The goal is a mean nearest-neighbour distance of 2.5863 Å for InPd2Ge (C222), give or take 0.0020 Å. The question is what pressure gets there. We use PET-MAD-S 1.6 calculations in UPET 0.3.1 to find out. Runs were possible at a fixed set of settings only. These were 0, 2.5, 5, 7.5 and 10 GPa.

The first run is at 2.5 GPa. It gives 2.6052 Å. The search tries 7.5 GPa next and gets 2.5864 Å. The reason for this choice is simple. The value was too high, and pressure usually brings the atoms closer together. That is within the tolerance, and the search ends.